I ask which of 14 crystals that contain oxygen has a maximum zone-centre phonon frequency without LO shift of 630.81 cm⁻¹, within 30.00 cm⁻¹, and calculate the maximum zone-centre phonon frequency without LO shift one candidate at a time with PBEsol in VASP. The table gives the mean nearest-neighbour distance of every candidate, as obtained in earlier calculations.

```json
[
  {"candidate": "CdHgO2", "structure": "R-3m", "mean nearest-neighbour distance (Å)": 2.07},
  {"candidate": "KLaZr2O6", "structure": "Pmm2", "mean nearest-neighbour distance (Å)": 2.18},
  {"candidate": "SrHfO3", "structure": "P4mm", "mean nearest-neighbour distance (Å)": 2.18},
  {"candidate": "Mg5ZnO6", "structure": "P31m", "mean nearest-neighbour distance (Å)": 1.97},
  {"candidate": "Rb3AuO", "structure": "Pm-3m", "mean nearest-neighbour distance (Å)": 2.97},
  {"candidate": "CsCaHfNbO6", "structure": "F-43m", "mean nearest-neighbour distance (Å)": 2.18},
  {"candidate": "YNbO4", "structure": "P2/c", "mean nearest-neighbour distance (Å)": 1.97},
  {"candidate": "AlNO4", "structure": "P2_1", "mean nearest-neighbour distance (Å)": 1.43},
  {"candidate": "Ba2H3NO6", "structure": "P-62m", "mean nearest-neighbour distance (Å)": 1.37},
  {"candidate": "NaNO3", "structure": "R-3c", "mean nearest-neighbour distance (Å)": 1.49},
  {"candidate": "ZrTiO4", "structure": "I4_1md", "mean nearest-neighbour distance (Å)": 1.96},
  {"candidate": "SrCaPt2O6", "structure": "P-6m2", "mean nearest-neighbour distance (Å)": 2.15},
  {"candidate": "ScSbO4", "structure": "I4_1/amd", "mean nearest-neighbour distance (Å)": 1.93},
  {"candidate": "Li7AgO4", "structure": "R-3m", "mean nearest-neighbour distance (Å)": 1.82}
]
```

For crystals that contain oxygen, earlier results indicate that the maximum zone-centre phonon frequency without LO shift is mostly lower where the mean nearest-neighbour distance is larger. This guides my choice. For the first candidate, AlNO4, the calculation gives 1064.98 cm⁻¹. Since the value is too high, the next candidate should have a larger mean nearest-neighbour distance. I take NaNO3 (1.49 Å), which yields 1411.92 cm⁻¹. The result for NaNO3 moved away from the target, against the rule of thumb, so the mean nearest-neighbour distance is not all that matters. Since the value is too high, the next candidate should have a larger mean nearest-neighbour distance. I take ScSbO4 (1.93 Å), which yields 825.62 cm⁻¹. A linear estimate from the last two points gives a mean nearest-neighbour distance of about 2.08 Å. I therefore calculate CdHgO2, with 2.07 Å the closest remaining, and get 633.72 cm⁻¹. I therefore take this crystal as the one I was looking for, since its result meets the target within the tolerance. In total I made four runs.